This workflow looks for the biaxial strain in the (0001) plane that brings the in-plane stress of TiO (P-62m) to 3.11 GPa, with a tolerance of 0.70 GPa. The calculations use PBEsol in the unnamed code. Calculations are possible at -1.5, -0.75, +0.75 and +1.5 %. Settings in between these values are not covered.

A first run is made at +1.5 %. It gives 6.70 GPa. A result that is too high can be corrected with a known relation, namely that more stretching needs more tensile stress. Following it, the search continues at +0.75 %, which gives 3.39 GPa. With this result inside the tolerance, the workflow stops, having used two runs in total.